### Screening of crystals of three elements for a given transverse speed of sound

The question is which of 16 crystals of three elements has a transverse speed of sound of 1.683 km/s, within 0.100 km/s. The transverse speed of sound is calculated for one candidate at a time with PET-MAD-S 1.6 in UPET 0.3.1. The following table gives, for each candidate, the volume per atom taken from earlier calculations.

```
candidate  structure  volume per atom (Å³)
TaV2N3         P-6m2                 9.353
SrPbF4          R-3m                16.796
In2AsP            Pm                27.028
Mo2SbP         P-6m2                16.827
TaMo3C4        Pm-3m                10.582
TaNbN2            Pc                10.842
SnPb3Se4       Pm-3m                29.085
ZnBeS2          P3m1                17.006
Ta3NbRu4      I4/mmm                15.822
Si4Ge5Sn3       P3m1                24.835
VMoC2           R-3m                 9.660
Al3P2N          P3m1                16.887
MgSiN2          P3m1                10.797
AlGa2N3         Immm                 8.964
Sn4TeSe3       Pm-3m                28.788
Ta2VC3          Immm                10.428
```

Earlier results for crystals of three elements show that those with a larger volume per atom mostly have a lower transverse speed of sound. This guides the choice of candidates.

The search starts with MgSiN2, for which the calculation gives 5.623 km/s. Since the value exceeds the target, the next candidate should have a larger volume per atom. The calculation for SnPb3Se4, whose volume per atom is 29.085 Å³, gives 1.738 km/s. The crystal thus meets the target of 1.683 km/s, and the search concludes.